Target: an electron affinity of 5.90 eV, within 0.20 eV. Candidates: 14 films that contain oxygen. Each is calculated with optB86b-vdW in VASP, one at a time. The crystal structures were relaxed beforehand with PBE.

For each candidate, the band gap from earlier calculations is shown in the table.

| candidate | crystal structure | film | band gap (eV) |
|---|---|---|---|
| Al2O3(0001) | R-3c | 8.8 Å | 4.54 |
| Ta2O5(010) | Pmmn | 6.6 Å | 1.92 |
| Y2O3(0001) | R-3c | 5.1 Å | 1.76 |
| SiGeO4(100) | P2_1 | 13.2 Å | 1.07 |
| MgAlInO4(11-20) | R3m | 8.3 Å | 1.74 |
| In2Ge2O7(110) | C2/m | 10.6 Å | 1.46 |
| LaTiTaO6(11-20) | P312 | 10.5 Å | 2.82 |
| NbAlO4(010) | Cmmm | 9.9 Å | 1.44 |
| SiO2(100) | P4_12_12 | 5.1 Å | 5.55 |
| TiO2(100) | rutile | 9.3 Å | 2.40 |
| ZnBeO2(11-20) | P3m1 | 5.9 Å | 2.52 |
| TiSiO4(010) | Pmn2_1 | 9.0 Å | 2.84 |
| HfGeO4(100) | Cmmm | 13.1 Å | 1.04 |
| ZrGeO4(100) | I-4m2 | 7.7 Å | 2.64 |

For films that contain oxygen, a larger band gap mostly goes with a smaller electron affinity. The choice of candidate follows this.

1. Al2O3(0001) is calculated first. The electron affinity is 2.25 eV.
2. This is too low. A crystal with a smaller band gap is next: NbAlO4(010), with 1.44 eV. It gives 5.81 eV.

This crystal matches the target. No further candidates are needed.